The question is which of 12 crystals of space group C2/c that contain tin has a mean nearest-neighbour distance of 2.9024 Å. A tolerance of 0.0400 Å is allowed. Each candidate is calculated one at a time with MACE-MPA-0 in MACE 0.3.16.

The mean atomic mass is known for all candidates. The table gives it.

```
candidate  mean atomic mass (u)
Cs4SnO4                    79.4
SiSn                       73.4
Cu6Sn5                     88.6
In2CuSn2                  106.1
GeSn3                     107.2
Na2SnO3                    35.4
CdSi2SnO6                  38.3
SnO2                       50.2
Si2SnO6                    30.1
MgSi2SnO6                  29.5
Ge2SnO6                    40.0
NaFeSn2O6                  41.2
```

Among crystals of space group C2/c that contain tin, a higher mean atomic mass mostly goes with a larger mean nearest-neighbour distance. Earlier results show this. We use it to pick the next candidate.

Cu6Sn5 is calculated first. Its mean nearest-neighbour distance is 2.6297 Å. The result lies below the target. So we move to a higher mean atomic mass. GeSn3, with 107.2 u, gives 2.9028 Å. The result meets 2.9024 Å. So this crystal is the answer.